Target: density of states near the Fermi level of InBi (P4/nmm) equal to 0.393 states/eV per atom, tolerance 0.004 states/eV per atom. Variable: share of Bi replaced by Sn. Method: PBEsol. Program: GPAW. Runs are available only at the following settings: 0, 6.25, 12.5 and 25 %.

The first run is made at 0 % and gives 0.320 states/eV per atom. First run: boundary setting, value too low. Consequently only one direction is open. The next run, with 6.25 %, returns 0.382 states/eV per atom.

The target has not yet been reached in the direction of the last step, so the setting is moved further, to 12.5 %. Result: 0.393 states/eV per atom. The search is terminated: the tolerance is satisfied after three runs.

Summary of all runs, in the order carried out:

| share replaced (%) | DOS within 0.4 eV of the Fermi level (states/eV per atom) |
|---|---|
| 0 | 0.320 |
| 6.25 | 0.382 |
| 12.5 | 0.393 |